This section describes how I searched for the biaxial strain in the (001) plane at which the band gap of HfGeO4 (I4_1/a) equals 4.436 eV within 0.040 eV, with calculations at the rev-vdW-DF2 level in CP2K. Prior to these calculations, the crystal structures were relaxed with PBEsol. Only -3, -1.5, 0, +1.5 and +3 % can be used as settings.

The first run, at +3 %, gives 3.768 eV.
The value from the first run, taken at an end of the range, was too low. The settings left to try all lie on the same side of it. Of these, +1.5 % is next, with a result of 4.048 eV.
A straight line through the last two runs reaches the target at about -0.6 %. The nearest available setting is 0 %, which gives 4.261 eV.
A linear estimate from the last two points gives about -1.2 %, so I chose the nearest available setting, -1.5 %. This yields 4.424 eV.
This is within the tolerance of the target, so I stopped the search here.